The question here is at which biaxial strain in its plane the minimum direct gap of AlSe (single layer) comes within 0.007 eV of 2.667 eV. I answered it with PBEsol calculations in GPAW. Calculations are possible at -2, -1, 0, +1 and +2 % only, and at no other setting.

My first run was at 0 %, and the result is 2.601 eV.

The value is too low. With a single run the direction is not yet clear, so I tried +2 % next, which gives 2.525 eV.

Taking the last two runs and joining them by a straight line gives about -1.7 % for the target. Running -2 %, the closest available, gives 2.664 eV.

With this result the search is finished, after three runs in total.